The task is to find which of 13 crystals of space group P6_3/mmc has a density of 2.6 g/cm³, within 0.5 g/cm³. Single-candidate runs with SevenNet-0 in SevenNet are used.

Each candidate is listed with its mean atomic mass, which is already known.

| candidate | mean atomic mass (u) |
|---|---|
| HfW3C2 | 125.7 |
| Mg3N2 | 20.2 |
| MnNiGe | 62.1 |
| NbMn2 | 67.6 |
| MgZn2 | 51.7 |
| Ta2V3Si | 90.5 |
| Rh3Re | 123.7 |
| Zr2TaC | 93.9 |
| TiMo2N | 63.4 |
| Nb2InC | 78.2 |
| Al | 27.0 |
| Ti3Al | 42.6 |
| LaCrO3 | 47.8 |

For crystals of space group P6_3/mmc, earlier results indicate that the density is mostly higher when the mean atomic mass is higher. This is used to select candidates.

The search begins with MgZn2, for which the calculated density is 5.1 g/cm³.

The value is above the target. The next candidate, Al, has a lower mean atomic mass (27.0 u) and gives 2.7 g/cm³.

This crystal satisfies the tolerance for the target value 2.6 g/cm³, which ends the search after two runs.